# Finding the strain along [11-20] under uniaxial stress that gives ScAlMgO4 (R3m) a target volume per atom

The question is which strain along [11-20] under uniaxial stress brings the volume per atom of ScAlMgO4 (R3m) to 11.05 Å³ within 0.01 Å³. I calculate this with SevenNet-l3i5 in SevenNet 0.13.0. Only the settings -1.6, -0.8, 0, +0.8 and +1.6 % can be calculated here.

At +1.6 %, the first result is 11.11 Å³.

Because stretching a crystal usually gives it more volume and the current value is too high, the next setting to try is +0.8 %. It gives 11.08 Å³.

From a straight line through the last two points, the target should lie at about 0.00 %. The closest setting I can use is 0 %, and it gives 11.05 Å³.

This result is within the tolerance, which ends the search after three runs.